## Choice of biaxial strain in the (001) plane for a target density in SrLaCuO4 (I4mm)

For SrLaCuO4 (I4mm), the density is to be brought to 6.183 g/cm³, within 0.020 g/cm³, by choice of biaxial strain in the (001) plane. Each run is a calculation with r2SCAN in VASP 6.6.1. The calculations are restricted to the settings -3, -1.5, 0, +1.5 and +3 %.

The first run, at 0 %, gives 6.394 g/cm³. The current result is too high. It is known that stretching a crystal usually lowers its density. The search therefore moves to +3 %, which yields 6.186 g/cm³. The tolerance is met, so no further run is needed.